The question is at which biaxial strain in the (001) plane the volume per atom of Ti3Sn (Cu3Au type) reaches 17.38 Å³, within 0.01 Å³. Calculations with WC in GPAW 26.7.0 answer it. Calculations are available only at -1.6, -0.8, 0, +0.8 and +1.6 %, so the answer must be chosen from these settings.

A first calculation at 0 % yields 17.42 Å³. Because stretching a crystal usually gives it more volume, a value that is too high calls for a move to −0.8 %. That setting gives 17.38 Å³. With this result inside the tolerance, the search stops.